To find a crystal among 15 crystals of space group P4/mmm whose mean nearest-neighbour distance is 2.665 Å, within 0.030 Å, we run SCAN calculations in VASP 6.6.1 for one candidate at a time. The following table gives the known mean atomic mass for every candidate.

| candidate | mean atomic mass (u) |
|---|---|
| BaCaZr2O6 | 45.6 |
| TaWC2 | 97.2 |
| TiAl5Ir | 53.6 |
| CaZrAl2O6 | 28.1 |
| RhRu | 102.0 |
| InTlBi2 | 184.3 |
| NaP | 27.0 |
| Hg2TeS | 140.2 |
| SrAgO2 | 56.9 |
| AuPt | 196.0 |
| IrRuSi2 | 87.4 |
| Ag2Au3 | 161.3 |
| TiTa | 114.4 |
| FeRuSi4 | 44.9 |
| ZrHfSi2 | 81.5 |

Since earlier results for crystals of space group P4/mmm show that a higher mean atomic mass mostly goes with a larger mean nearest-neighbour distance, this trend serves as a guide in the search.

Starting with TaWC2, we obtain 2.195 Å. Since the result is too low, we move to Ag2Au3, whose mean atomic mass of 161.3 u is higher. Its result is 2.822 Å. A linear estimate from the last two results suggests a mean atomic mass near 145.2 u. The closest remaining candidate is Hg2TeS, at 140.2 u, which yields 2.889 Å. Contrary to the rule of thumb, Hg2TeS takes us further from the target. The mean atomic mass alone does not decide the outcome. Being above the target, this points to a lower mean atomic mass, so we try RhRu at 102.0 u. It yields 2.646 Å. This crystal is the one we were looking for, found after four runs.